Locating the biaxial strain in the (0001) plane that sets the density of states near the Fermi level of ZrTaNb2N4 (P3m1)

We searched for the biaxial strain in the (0001) plane at which the density of states near the Fermi level of ZrTaNb2N4 (P3m1) equals 0.189 states/eV per atom to within 0.002 states/eV per atom. All runs used LDA as implemented in VASP 6.6.1. No setting other than -2.4, -1.2, 0, +1.2 and +2.4 % is accessible to the calculations.

At 0 %, the first calculation gave 0.203 states/eV per atom. Since one run alone gives no direction and the value was too high, a second run followed at +2.4 %. It yielded 0.268 states/eV per atom. Since the last step led away from the target, the next run was placed at -2.4 % in the opposite direction. It yielded 0.183 states/eV per atom.

Because the target lies between the results for -2.4 % and 0 %, we chose -1.2 % in between. This run gave 0.188 states/eV per atom. This lies within the tolerance of the target value. No further runs are needed. Between the runs, the value of 0.189 states/eV per atom would be reached at roughly -1.12 %.